The task here is to find the biaxial strain in the (0001) plane at which the volume per atom of TiAs (NiAs type) comes to 17.40 Å³, within 0.02 Å³. We answer it by calculation with PBEsol in VASP. For this question the available settings are -0.8, 0, +0.8 and +1.6 %, and the answer must be drawn from among them.

The search starts at 0 %, where the calculation gives 17.12 Å³.

The value so far is too low. Since stretching a crystal usually gives it more volume, the next setting lies on the side that corrects this, and it is +1.6 %. It gives 17.41 Å³.

That is within the tolerance, and the search stops here.